## Which of the crystals that contain fluorine reaches the wanted band gap

Among 9 crystals that contain fluorine, one with a band gap of 5.087 eV (tolerance 0.200 eV) is wanted. Candidates are calculated singly with PBE+D3(BJ) in VASP. The geometries used here were relaxed with PBE in a separate step.

The mean atomic mass of each candidate is already known:

```
candidate,mean atomic mass (u)
InF3 (R-3c),42.95
K2AuF4 (C2/m),50.17
CaF2 (P4/mmm),26.02
Ba2Cd2BiAsF2 (P4mm),102.67
Cs2Tl2Cl3F3 (R3m),83.79
LiAgF2 (R-3m),38.20
SrMgF4 (Cmc2_1),31.32
AgPbF6 (P-1),53.63
Ba4H3Cl4F (I-42m),59.43
```

The choice of candidate follows a trend seen in earlier results for crystals that contain fluorine: a higher mean atomic mass mostly comes with a smaller band gap.

1. For LiAgF2, the first candidate, the calculated band gap is 1.866 eV.
2. Below the target, so the search turns to a lower mean atomic mass. CaF2, at 26.02 u, yields 5.144 eV.

This is the crystal the search was looking for.